At what pressure is the minimum direct gap of Au2S (Pn-3m) equal to 2.39 eV, within 0.01 eV? rSCAN calculations in VASP give the answer. Calculations can be done at 0, 1, 2 and 4 GPa and at no other setting.

The search starts at 0 GPa, with a result of 2.44 eV.

Starting at the extreme setting left a value that is too high. Every remaining setting lies on one side. The next run uses 1 GPa and gives 2.39 eV. This meets the target of 2.39 eV within the tolerance, and the search ends after two runs.